The aim here is to find the share of Zn replaced by Mg at which ZnSiO3 (Ibam) has a formation energy of −2.698 eV/atom, give or take 0.030 eV/atom. Each run uses SevenNet-0 in SevenNet. For this, the options are 0, 25, 50, 75 and 100 %, with nothing outside that list.

The search opens with a run at 100 %. The result is −2.813 eV/atom. Run one used an extreme setting, and its value was too low. That leaves settings on one side only, and 50 % comes next, giving −2.548 eV/atom. A straight line through the last two runs reaches the target at about 78 %. The nearest available setting is 75 %, which gives −2.681 eV/atom. This is close enough to −2.698 eV/atom, and the search ends.